MnFeNiPt (Pmmm): determination of the biaxial strain in the (001) plane that yields a target maximum atomic spin moment

This section describes a search for the biaxial strain in the (001) plane that brings the maximum atomic spin moment of MnFeNiPt (Pmmm) to 2.965 μB, with a tolerance of 0.005 μB. All runs use PBEsol in GPAW. Runs are possible at the following settings only: -2.4, -1.6, -0.8 and 0 %.

A first calculation at 0 % yields 2.997 μB. Because the first run was placed at the end of the available range and its value was too high, the search is restricted to the settings on one side. The next run uses -1.6 %, and 2.932 μB is obtained. From a linear estimate based on the last two results, the target is expected near -0.79 %. The closest setting that can be used is -0.8 %, where 2.965 μB is obtained. The search therefore ends, the target of 2.965 μB having been reached within the tolerance after three runs.

The table below lists each run described above, in the order of execution.

| strain (%) | max. spin moment of an atom (μB) |
|---|---|
| 0 | 2.997 |
| -1.6 | 2.932 |
| -0.8 | 2.965 |